We search 14 films that contain mercury for one with a minimum direct gap of 2.027 eV within 0.050 eV, calculating the minimum direct gap with PBEsol in Quantum ESPRESSO for one candidate at a time. For each candidate, the mean nearest-neighbour distance is known from earlier calculations and appears in the table below.

<table>
<tr><th>candidate</th><th>crystal structure</th><th>film</th><th>mean nearest-neighbour distance (Å)</th></tr>
<tr><td>HgCdTe2(11-20)</td><td>P3m1</td><td>6.9 Å</td><td>2.770</td></tr>
<tr><td>HgCdSe2(11-20)</td><td>P3m1</td><td>8.7 Å</td><td>2.592</td></tr>
<tr><td>Zn3Hg2SeS4(11-20)</td><td>R3m</td><td>7.9 Å</td><td>2.328</td></tr>
<tr><td>ZnBeHgTe3(010)</td><td>Cm</td><td>6.4 Å</td><td>2.499</td></tr>
<tr><td>Cd4HgTe5(100)</td><td>Imm2</td><td>6.9 Å</td><td>2.776</td></tr>
<tr><td>Cd2Hg2Te3Se(11-20)</td><td>P3m1</td><td>4.5 Å</td><td>2.674</td></tr>
<tr><td>ZnHgO2(11-20)</td><td>P3m1</td><td>6.7 Å</td><td>1.930</td></tr>
<tr><td>ScGaHgO4(11-20)</td><td>R3m</td><td>6.7 Å</td><td>1.964</td></tr>
<tr><td>MgZn3HgS5(11-20)</td><td>R3m</td><td>5.8 Å</td><td>2.302</td></tr>
<tr><td>ZnCdHgSe3(11-20)</td><td>P3m1</td><td>4.2 Å</td><td>2.473</td></tr>
<tr><td>CdHgTeS(11-20)</td><td>–</td><td>9 Å, S at the surface</td><td>2.593</td></tr>
<tr><td>Cd2HgF6(100)</td><td>Immm</td><td>3.8 Å</td><td>2.256</td></tr>
<tr><td>HgTe(110)</td><td>zinc blende</td><td>6.9 Å</td><td>2.773</td></tr>
<tr><td>Cd3Hg2Se5(100)</td><td>I-4m2</td><td>4.3 Å</td><td>2.569</td></tr>
</table>

Among films that contain mercury, a larger mean nearest-neighbour distance mostly goes with a smaller minimum direct gap in earlier results. We use this trend to choose the next candidate.

A first calculation for Cd2HgF6(100) gives 2.429 eV.

To bring the value down, we select ZnBeHgTe3(010), whose mean nearest-neighbour distance of 2.499 Å is larger, and obtain 1.514 eV.

A linear estimate from the last two points suggests a mean nearest-neighbour distance near 2.363 Å. The closest remaining candidate is Zn3Hg2SeS4(11-20), at 2.328 Å, giving 1.566 eV.

To bring the value up, we select MgZn3HgS5(11-20), whose mean nearest-neighbour distance of 2.302 Å is smaller, and obtain 2.027 eV.

This crystal meets the requirement, and no further candidates need checking.